Our task concerns HfTi3Si2Ge2 (Pm). We look for the strain along [100] under uniaxial stress at which its mean nearest-neighbour distance is 2.5380 Å, within 0.0010 Å. The calculations use PBEsol and run in VASP. Only the following settings can be chosen for a run: -2, -1, 0, +1 and +2 %.

Let us start with 0 %. The result is 2.5343 Å. The current value is too low. Here the physics helps, since stretching a crystal usually moves its atoms apart. The next setting is therefore +1 %. It gives 2.5387 Å. This is within the tolerance. So the search stops here.